To find which of 11 crystals that contain phosphorus has a longitudinal speed of sound of 4.9 km/s within 0.1 km/s, candidates are calculated singly with PBEsol in the unnamed plane-wave code.

For each candidate, the mean atomic mass is known in advance:

| candidate | structure | mean atomic mass (u) |
|---|---|---|
| Zn2Ge2SbP3 | C2 | 61.3 |
| Al3SbAsP | P3m1 | 51.4 |
| Ga3As2P | P3m1 | 65.0 |
| Li2AuP | P6_3/mmc | 60.5 |
| TiP | rock salt | 39.4 |
| In3As2P | Cmc2_1 | 87.5 |
| AlP | rock salt | 29.0 |
| Al3InSbAsP2 | Pmm2 | 56.8 |
| Ba3Na3BiP2 | P-6 | 83.5 |
| Al2Ga4As3P3 | Pm | 54.2 |
| AlInP2 | P3m1 | 50.9 |

Earlier results for crystals that contain phosphorus show that those with a higher mean atomic mass mostly have a lower longitudinal speed of sound. This trend guided the choice of candidates.

A first calculation for Al3SbAsP yields 5.7 km/s. Since the value is above the target, Zn2Ge2SbP3 is chosen for its higher mean atomic mass of 61.3 u. Its result is 5.3 km/s. By a straight line through the two latest results, the target lies near a mean atomic mass of 71.2 u. The nearest remaining candidate is Ga3As2P, with 65.0 u, which gives 5.2 km/s. The result exceeds the target. Ba3Na3BiP2, whose mean atomic mass is higher at 83.5 u, follows and gives 3.6 km/s. Closest result: Ga3As2P, with 5.2 km/s. According to the results and the search rule, the wanted mean atomic mass lies between 65.0 u and 83.5 u. None of the untried candidates has a value there.